Search over 9 crystals that contain zinc for a bulk modulus of 114.0 GPa, to within 3.0 GPa. Calculations: SevenNet-l3i5 in SevenNet, one crystal at a time.

From previous calculations, the mean nearest-neighbour distance of each candidate is as follows.

| candidate | structure | mean nearest-neighbour distance (Å) |
|---|---|---|
| Mg3ZnSe4 | Cm | 2.54 |
| VZn3 | Cu3Au type | 2.71 |
| Zn4TeSe2S | P-42m | 2.46 |
| La2ZnSiO6 | P4/mmm | 2.01 |
| Zn4TeSeS2 | P3m1 | 2.42 |
| Li2Zn2GaSb | Pm | 2.63 |
| ZnHgO2 | P3m1 | 2.06 |
| Zn3HgTe3S | Pmm2 | 2.56 |
| MgZn4Se5 | R3m | 2.49 |

For crystals that contain zinc, a larger mean nearest-neighbour distance has mostly gone with a lower bulk modulus in earlier results. This guides the choice here.

First candidate: MgZn4Se5, bulk modulus 53.5 GPa.

That is below the target. Moved to a smaller mean nearest-neighbour distance with ZnHgO2, at 2.06 Å. Result: 96.4 GPa.

Too low, so next a crystal with a smaller mean nearest-neighbour distance: La2ZnSiO6 (mean nearest-neighbour distance 2.01 Å), which gives 182.0 GPa.

No crystal found. From what has been calculated, and from the rule the search followed, a suitable crystal ought to have a mean nearest-neighbour distance somewhere between 2.01 Å and 2.06 Å. None of the candidates not yet tried sits in that interval. The nearest value obtained was that of ZnHgO2, 96.4 GPa.